## Biaxial strain in the (0001) plane needed to reach a target volume per atom in MoB2 (P6/mmm)

For MoB2 (P6/mmm), the question is which biaxial strain in the (0001) plane gives a volume per atom of 8.952 Å³, within 0.020 Å³. Calculations with BLYP, run in Quantum ESPRESSO, are used to answer it. The runs were limited to -3, -2, -1 and 0 %, and any answer has to be chosen from among these settings.

The first run, at 0 %, gives 9.150 Å³.

The value so far is too high. Since stretching a crystal usually gives it more volume, the next setting to try is -2 %, which gives 8.946 Å³.

Since this lies within the tolerance, the search is finished.